The task is to find the share of In replaced by Ga at which MgZn2In2O6 (R3m) has a volume per atom of 12.4 Å³, within 0.1 Å³. I use PBEsol in VASP for the calculations. Keep in mind that the calculations cover just 0, 25, 50, 75 and 100 %. Values in between were not computed.

My first run, at 100 %, gives 11.1 Å³. Too low on the first run, at a setting that cannot be pushed further: so the remaining candidates all lie on one side. The next run uses 50 % and gives 11.9 Å³. A straight line through the last two runs reaches the target at about 19 %. The nearest setting available is 25 %, and it gives 12.4 Å³. This is within the tolerance of the target, so I stop here after three runs.